Aim: find which of 9 crystals that contain bismuth reaches a maximum zone-centre phonon frequency without LO shift of 188.47 cm⁻¹, give or take 20.00 cm⁻¹. Method PBEsol, program unnamed, one crystal at a time.

Table of volume per atom for the candidates, taken from earlier calculations:

| candidate | structure | volume per atom (Å³) |
|---|---|---|
| InBiC3N6 | R3c | 15.8 |
| Gd4BiSbC4 | P4/mmm | 19.8 |
| NaBiO3 | C2/m | 15.2 |
| Ti3Nb3Bi2 | R32 | 18.3 |
| AlBiS3 | R3c | 20.9 |
| NbBiO4 | P-4m2 | 12.3 |
| ScAlBi2O6 | R3 | 13.0 |
| AgSnBi | R-3m | 28.0 |
| Bi2SeO2 | I4/mmm | 18.2 |

Earlier results for crystals that contain bismuth show that those with a larger volume per atom mostly have a lower maximum zone-centre phonon frequency without LO shift. I use this to choose the next candidate.

I start with Gd4BiSbC4: 531.79 cm⁻¹. The result is too high. Next is AlBiS3, with a volume per atom of 20.9 Å³, which is larger. It gives 345.16 cm⁻¹. Too high, so next a crystal with a larger volume per atom: AgSnBi, at 28.0 Å³. It gives 160.18 cm⁻¹. Stopping the search. The rule I followed, together with the results so far, points to a volume per atom between 20.9 Å³ and 28.0 Å³ for the crystal I am after. I have no untried candidate in that window. Of everything I computed, AgSnBi came closest, at 160.18 cm⁻¹.